# Search for the strain along [0001] under uniaxial stress that gives Y2Te2O (P-6m2) a target minimum direct gap

The question is at which strain along [0001] under uniaxial stress the minimum direct gap of Y2Te2O (P-6m2) reaches 1.129 eV, within 0.030 eV. Calculations with PBE in CP2K answer it. No runs can be made at settings other than -2, -1, 0, +1 and +2 %.

At 0 %, the first run gives 0.875 eV.

The value is too low. A single run cannot show the direction. So a second run is made at +1 %, giving 0.743 eV.

Drawing a straight line through the last two runs puts the target at about −1.9 %. The run is made at −2 %, as close as possible. It gives 1.147 eV.

The target of 1.129 eV is met within the tolerance. The search stops here.